**Search over biaxial strain in the (0001) plane for a chosen in-plane stress of ZnSiN2 (R3m)**

Calculations with PBE in GPAW are used to find the biaxial strain in the (0001) plane at which ZnSiN2 (R3m) has an in-plane stress of -3.407 GPa, within 0.600 GPa. Runs are available only at the following settings: -1.6, -0.8, +0.8 and +1.6 %.

The search starts at -1.6 %, where the result is -6.503 GPa. +0.8 % is chosen next because the value is too low and more stretching needs more tensile stress. The calculation returns 3.012 GPa.

The linear estimate from the last two runs is about -0.82 %. The run at -0.8 %, the closest available setting, gives -3.169 GPa. The result matches the target -3.407 GPa within the tolerance, so no further runs are needed.